Using HSE06@PBE in GPAW 26.7.0, we look for the biaxial strain in its plane that brings the band gap of LaBiS2O (single layer) to 1.34 eV, within 0.01 eV. For the structure relaxation, PBE was used, which is not the method behind the values shown here. You may choose only among 0, +1, +2 and +3 %, since no other settings can be run.

At +3 %, the first run gives a value of 1.41 eV. The first run was made at an extreme setting, and the result was above the target. This leaves settings on one side only. We therefore try +2 % next and obtain 1.37 eV. Following a straight line through the last two points, the target should lie near +1.2 %. So the next run is at +1 %, the closest setting, and gives 1.34 eV. This is within the tolerance, so the search ends after three runs.